At which share of Rb replaced by K does the volume per atom of CsRb3I2Br2 (I4/mmm) reach 45.47 Å³, within 0.20 Å³? I answer this question with calculations using vdW-DF in SIESTA 5.4.2. Calculations are available only at the following settings: 0, 33.3, 66.7 and 100 %.

The run at 33.3 %, with which I began, gives 47.77 Å³. The result exceeds the target. To learn which way to proceed, I ran a second calculation at 66.7 %, with the result 46.54 Å³.

A linear estimate from the last two results places the target near 96 %. I therefore ran at 100 %, the closest setting available, which gives 45.54 Å³. This lies within the tolerance of the target, so I end the search here, after three runs.